**Adjustment of share of Ca replaced by Pb to reach a set entropy at 298 K for CaF2 (fluorite)**

The question was at which share of Ca replaced by Pb the entropy at 298 K of CaF2 (fluorite) would be 25.0 J/(K·mol of atoms), with a tolerance of 0.7 J/(K·mol of atoms). It was answered by runs with PBEsol in VASP. The available settings were limited to 0, 25, 50, 75 and 100 %, and no runs were made at other values.

A first calculation at 25 % yielded 26.5 J/(K·mol of atoms). Because the value was too high and the direction of change was not yet known, 0 % was tried next, with a result of 22.9 J/(K·mol of atoms). The search ended without a matching setting. Between 0 % and 25 %, which were adjacent, the results bracketed 25.0 J/(K·mol of atoms) without either lying within the tolerance. The nearest value, 26.5 J/(K·mol of atoms), belonged to 25 %. A straight line through both results crossed 25.0 J/(K·mol of atoms) near 15 %.